For CuSiSb2 (P4/mmm), the aim is a lattice parameter c of 7.156 Å within 0.010 Å. The pressure is varied, and each setting is calculated with PBEsol in Quantum ESPRESSO. Only the settings 0, 2, 4 and 6 GPa were available for the runs.

We begin at 0 GPa, which yields 7.299 Å.

Because pressure usually shortens the lattice parameters, a result that is too high tells us which side of the range to try next. We therefore choose 2 GPa and obtain 7.242 Å.

The last step went the right way but not far enough, so the next run is at 4 GPa, further on. It gives 7.184 Å.

That moved in the right direction, though not far enough. Continuing to 6 GPa gives 7.129 Å.

No setting among those available is within the tolerance. The results for the neighbouring settings 4 GPa and 6 GPa enclose the target of 7.156 Å, and the nearer one is 6 GPa with 7.129 Å. If the result varies linearly between them, the target corresponds to about 5.0 GPa.